## Search over biaxial strain in the (001) plane for a wanted density of states near the Fermi level of Ti3MoSi3Ge (Pm)

Calculations with PBE in VASP determine the biaxial strain in the (001) plane that brings the density of states near the Fermi level of Ti3MoSi3Ge (Pm) to 0.611 states/eV per atom within 0.005 states/eV per atom. Runs are possible only at -1.5, 0, +1.5 and +3 %.

The first run, at 0 %, gives 0.629 states/eV per atom. Too high, direction unknown from one run. Second run at +3 % gives 0.704 states/eV per atom. Wrong direction. Next -1.5 %, on the other side: 0.609 states/eV per atom. The search is complete after three runs, as this result lies within tolerance.

Below are all runs, in the order they were made.

| strain (%) | DOS within 0.2 eV of the Fermi level (states/eV per atom) |
|---|---|
| 0 | 0.629 |
| 3 | 0.704 |
| -1.5 | 0.609 |